## Target volume per atom within a set of crystals of space group P4mm that contain nitrogen

Using PBEsol in VASP, we calculate the volume per atom of 11 crystals of space group P4mm that contain nitrogen one by one until one reaches 10.855 Å³ within 0.200 Å³. The mean atomic mass is available for all candidates:

```
candidate  mean atomic mass (u)
Ba2VBiN4                  73.83
ScAl2GaN4                 28.08
Sr2TaGaN4                 60.24
Sc2AlInN4                 35.97
Sr2VGaN4                  43.99
Nb3Ru3CN5                 55.33
HfV2WN2                   82.04
ScAl2InN4                 33.72
HfTi3CN3                  47.02
Ba2VPN4                   51.58
Sr2NbGaN4                 49.24
```

Earlier results show that for crystals of space group P4mm that contain nitrogen the mean atomic mass and the volume per atom mostly rise together: a higher mean atomic mass, a larger volume per atom. The choice follows this rule.

Run 1, Sr2TaGaN4: 14.919 Å³. Since the value is too high, we pick Sc2AlInN4, whose mean atomic mass is lower at 35.97 u. The result is 10.968 Å³. This is the crystal that was looked for, and the search ends.